# Step by step: reaching a chosen strain normal to the plane in Al3InP4 (Amm2) by changing the biaxial strain in the (100) plane

Here we search for the biaxial strain in the (100) plane that gives Al3InP4 (Amm2) a strain normal to the plane of -1.299 %, with a tolerance of 0.100 %, by running GFN1-xTB calculations in tblite 0.8.0. Runs are available at -2, -1, +1 and +2 % and at no other settings.

The first run, at -1 %, gives 0.805 %. A value that is too high can be corrected with some basic physics: a crystal that is stretched in a plane usually gets thinner across it. So we move to +1 %. This gives -0.697 %.

Drawing a straight line through the last two results, we expect the target near +1.8 %. We run at +2 %, the closest setting we can use, and get -1.335 %. This is within the tolerance of the target, so the search ends here after three runs.